Target: a band gap of 6.083 eV for SiO2 (rutile), within 0.010 eV. Variable: biaxial strain in the (001) plane. Method: LDA in the unnamed code. The available settings are limited to -1.5, -1, -0.5 and 0 %.

The search begins at 0 %, with a result of 5.806 eV. The first run used the setting at one end of the range, and its value came out too low. That leaves only the settings on one side, so −1 % is tried next. It gives 5.990 eV. A straight line through the last two runs reaches the target at about −1.51 %. The nearest available setting, −1.5 %, gives 6.084 eV. This is within tolerance. The search ends.